The search covers 10 crystals that contain lanthanum. Target: a formation energy of −1.644 eV/atom, within 0.090 eV/atom. Each run is one WC calculation in SIESTA for one candidate. Each candidate has a known mean atomic mass, as follows:

| candidate | structure | mean atomic mass (u) |
|---|---|---|
| LaPb3 | Cu3Au type | 190.13 |
| La2MnCoO6 | R-3 | 48.77 |
| Ba2LaPO6 | Fm-3m | 54.05 |
| Ba2LaSbO6 | C2/m | 63.13 |
| La2NiSiS6 | P4/mmm | 55.70 |
| LaCuO2 | P6_3/mmc | 58.61 |
| LaTe | rock salt | 133.25 |
| Ba2LaAsO6 | Fm-3m | 58.45 |
| LaIn3 | Cu3Au type | 120.84 |
| LaH2F | P6/mmm | 39.98 |

Earlier results for crystals that contain lanthanum give a useful rule. A higher mean atomic mass mostly comes with a higher formation energy. So the mean atomic mass guides the choice. For LaPb3, the first candidate, the formation energy is −0.476 eV/atom. Above the target. Next candidate: LaTe, with a lower mean atomic mass of 133.25 u. Result: −1.600 eV/atom. So this is the crystal we were looking for.